Question: which of these 12 crystals of four elements reaches an effective electron mass of 0.09 mₑ, within 0.02 mₑ? We answer it with SCAN in GPAW 26.7.0, one candidate per run. The crystal structures were relaxed beforehand with another method, PBE.

We already know the band gap of every candidate from earlier calculations:

| candidate | structure | band gap (eV) |
|---|---|---|
| Cs2GaAgCl6 | P-3m1 | 2.7 |
| KAs4IO6 | P6/mmm | 2.8 |
| AlGaInN3 | Cm | 1.6 |
| Al2Ga4Sb3P3 | Cm | 0.3 |
| Sc2GaInO6 | R3 | 3.6 |
| Ca2ZrTiO6 | Fm-3m | 3.0 |
| AlGa2AsP2 | P3m1 | 1.5 |
| AgHgAsS3 | Cc | 1.4 |
| LiCNO | R3m | 5.2 |
| Ba2ZrTiO6 | Fm-3m | 2.7 |
| ZnIn4HgS8 | F-43m | 1.1 |
| Cd3SnSe2S2 | P3m1 | 1.1 |

Which candidate comes next? For crystals of four elements, earlier results help. A larger band gap there mostly means a larger effective electron mass.

We start with Ba2ZrTiO6. Its effective electron mass comes out as 0.67 mₑ. Too high. We move to a smaller band gap and choose ZnIn4HgS8, whose band gap is 1.1 eV. The result is 0.10 mₑ. This matches the target of 0.09 mₑ. The search ends here.